Calculations with optB88-vdW, performed in VASP for one candidate at a time, are used to find which of 15 crystals of three elements has a minimum direct gap of 1.7 eV to within 0.2 eV. Values of the formation energy from earlier calculations are listed below for all candidates.

| candidate | structure | formation energy (eV/atom) |
|---|---|---|
| Ga2TeSe | P-3m1 | −0.44 |
| ZrAsBr | P3m1 | −1.11 |
| LaLuF6 | P2/m | −4.29 |
| Ba2AuAs | Heusler | −1.11 |
| ScGaN2 | R-3m | −1.14 |
| SrTiO3 | R3c | −3.51 |
| Ca2AuAs | Heusler | −1.11 |
| Cd4TeSe3 | P-43m | −0.53 |
| Ru4Si3Ge | R3 | −0.41 |
| Rb2BrCl | P4/mmm | −2.12 |
| Pb2SeS | P4/mmm | −0.65 |
| MgP2O6 | C2/m | −2.37 |
| GaBP2 | P-4m2 | −0.22 |
| ZrPtSi | half-Heusler | −1.01 |
| Cs2BrCl | P4/mmm | −2.18 |

In earlier results for crystals of three elements, the crystals with a higher formation energy mostly have a smaller minimum direct gap. The search makes use of this.

1. MgP2O6 is calculated first. Its minimum direct gap is 5.2 eV.
2. This is too high, so a crystal with a higher formation energy is taken next. The choice is Ru4Si3Ge, with a formation energy of −0.41 eV/atom, and it gives 0.3 eV.
3. Drawing a straight line through the two most recent results, one expects the target at a formation energy of roughly −0.97 eV/atom. Among those left, ZrPtSi (−1.01 eV/atom) is nearest, and its result is 1.8 eV.

This result matches the target within the tolerance, so the crystal is the one being looked for. The search required three runs.